# Adjusting the strain along [0001] under uniaxial stress to set the density of LiGa2AgO4 (P3m1)

The task here is to find the strain along [0001] under uniaxial stress at which the density of LiGa2AgO4 (P3m1) comes to 5.562 g/cm³, within 0.006 g/cm³. We answer it by calculation with PBEsol in VASP. We are restricted to the settings -2.4, -1.2, 0, +1.2 and +2.4 %, since these are the only ones for which calculations can be run.

At +2.4 %, the starting point, the result is 5.442 g/cm³. The value so far is too low. Since stretching a crystal usually lowers its density, the next setting lies on the side that corrects this, and it is 0 %. It gives 5.511 g/cm³.

The direction was right but the distance too small. The next run, at −2.4 %, gives 5.565 g/cm³. This lies within the tolerance of the target, so the search ends after three runs.